Calculations with MACE-MPA-0 in MACE are used to find the biaxial strain in the (0001) plane at which the maximum zone-centre phonon frequency without LO shift of In2S3 (R-3c) is 311 cm⁻¹, within 1 cm⁻¹. The available runs are restricted to 0, +0.8, +1.6 and +2.4 %, and no intermediate settings can be computed.

At +1.6 %, the first calculation yields 299 cm⁻¹. The value falls short of the target. Since one run does not indicate the direction of change, a second calculation is made at 0 %. It gives 311 cm⁻¹. The target, 311 cm⁻¹, is thus reached within the tolerance after two runs.